The task is to find which of 15 crystals that contain gallium has a band gap of 2.222 eV, within 0.090 eV. We shall calculate the band gap with r2SCAN in the unnamed code, taking one candidate after another. Here is the formation energy of each candidate, as found in earlier calculations.

| candidate | formation energy (eV/atom) |
|---|---|
| Ga8Cd3 (Immm) | 0.114 |
| MgGa2TeSe3 (P1) | -0.844 |
| GaPSe2S2 (C2) | -0.449 |
| GaCuSeS (Cc) | -0.649 |
| Li4GaNi5 (P4/m) | 0.036 |
| Ga2InAsN2 (P3m1) | -0.140 |
| GaInAs2 (Amm2) | -0.406 |
| Ga2CuPSe2 (I-4m2) | -0.548 |
| Al3GaAsP3 (Pmm2) | -0.656 |
| GaAl3N4 (Amm2) | -1.345 |
| GaBP2 (Cm) | -0.357 |
| CaGaAsO (P6_3mc) | -1.804 |
| GaInN2 (P-3m1) | -0.086 |
| GaInTeS2 (Cc) | -0.686 |
| AlGa2InP4 (Pm) | -0.517 |

A helpful pattern from earlier results on crystals that contain gallium is that a higher formation energy usually comes with a smaller band gap. We follow it when choosing.

1. The search starts with AlGa2InP4, for which we obtain 1.597 eV.
2. Since the value is too low, we look for a lower formation energy. MgGa2TeSe3 has -0.844 eV/atom, and its result is 2.194 eV.

This is close enough, so this crystal is our answer after two runs.